### Which of the crystals that contain zinc has the target minimum direct gap?

This search covers 14 crystals that contain zinc. The goal is a minimum direct gap of 2.8 eV within 0.1 eV, and we calculate candidates one at a time using r2SCAN in the unnamed code. Before these calculations, all structures were relaxed with PBEsol.

The table below lists the mean atomic mass of each candidate, which is already known.

\begin{tabular}{lrr}
\hline
candidate & structure & mean atomic mass (u) \\
\hline
MnZnO3 & R32 & 33.66 \\
ZnGeO2 & P3m1 & 42.50 \\
Zn3TeO6 & R3 & 41.97 \\
ZnCd3HgTe5 & Cm & 124.12 \\
ZnCdSe2 & P3m1 & 83.93 \\
ZnS & P6\_3mc & 48.72 \\
Mg3ZnO4 & P4/mmm & 25.29 \\
ZnCdTe2 & P3m1 & 108.25 \\
Mg3ZnO4 & Cmmm & 25.29 \\
MgZnSe2 & P-4m2 & 61.91 \\
ZnCd2HgSe4 & Cm & 100.83 \\
Zn2CdHgS4 & P3m1 & 71.50 \\
Zn5Te2S3 & C2 & 67.83 \\
MgZnO2 & P3m1 & 30.42 \\
\hline
\end{tabular}

For crystals that contain zinc, earlier calculations suggest that the mean atomic mass and the minimum direct gap tend to move in opposite directions: a higher mean atomic mass mostly means a smaller minimum direct gap. That guides which candidate to try.

1. We start with Mg3ZnO4 (Cmmm), which gives a minimum direct gap of 4.2 eV.
2. Being too high, this points towards a higher mean atomic mass. The candidate MgZnSe2, with a mean atomic mass of 61.91 u, gives 2.5 eV.
3. A straight line through the last two results puts the target at a mean atomic mass of about 55.45 u. Of the candidates left, ZnS comes nearest (48.72 u), and it gives 2.8 eV.

This crystal meets the requirement, which finishes the search after three runs.